Target: a minimum direct gap of 0.34 eV (tolerance 0.01 eV) for PbBi6Te10 (R-3m), adjusted through the biaxial strain in the (0001) plane. Method: PBE+D3(BJ), VASP. Calculations are available only at -2.25, -1.5, -0.75 and 0 %.

The first run, at −1.5 %, gives 0.38 eV.

As the value is above the target and its dependence on the setting is not yet known, a further run was made at −0.75 %, yielding 0.34 eV.

This meets the target within the tolerance, so the search terminates.